Target: a Debye temperature of 288 K, within 8 K, among 11 crystals that contain hafnium. Candidates were calculated one by one with PET-OMat-S in UPET 0.3.1. The candidates with their known mean atomic mass:

| candidate | mean atomic mass (u) |
|---|---|
| Hf2TiNbO8 (Pmmm) | 52.1 |
| Zr2HfNbSi4 (Pm) | 70.8 |
| HfCoBi (half-Heusler) | 148.8 |
| Hf5WMo2N8 (Pm) | 86.3 |
| Hf2CoNi3Si4 (P-4m2) | 70.4 |
| HfTi5Sn4 (P4/m) | 89.3 |
| ZrHf4C5 (I4/mmm) | 86.5 |
| BaSrHf2O6 (P4/mmm) | 67.8 |
| Hf2Nb2CrN5 (I4/mmm) | 66.5 |
| HfTaW2Si4 (Pm) | 104.9 |
| ZrHf2MoO8 (Pmm2) | 56.0 |

Among earlier results for crystals that contain hafnium, those with a higher mean atomic mass mostly have a lower Debye temperature, which guides the choice here. The search starts with Hf5WMo2N8, giving 569 K. The result is above the target, so we moved to HfCoBi, whose mean atomic mass is higher at 148.8 u. It gives 287 K. This crystal matches the target of 288 K, and the search stops.